# Finding the biaxial strain in the (111) plane that gives CdTe (zinc blende) a set maximum zone-centre phonon frequency without LO shift

We want the biaxial strain in the (111) plane at which the maximum zone-centre phonon frequency without LO shift of CdTe (zinc blende) reaches 147.31 cm⁻¹, within 0.50 cm⁻¹. PBEsol calculations in SIESTA 5.4.2 answer this. Our data set gives results at 0, +1, +2 and +3 % only.

We begin with +3 %. This gives 144.76 cm⁻¹. With the first run placed at the extreme end of the range and its result too low, the search could only move in one direction. +2 % was therefore tried next, giving 147.26 cm⁻¹. This is close enough. We end the search here.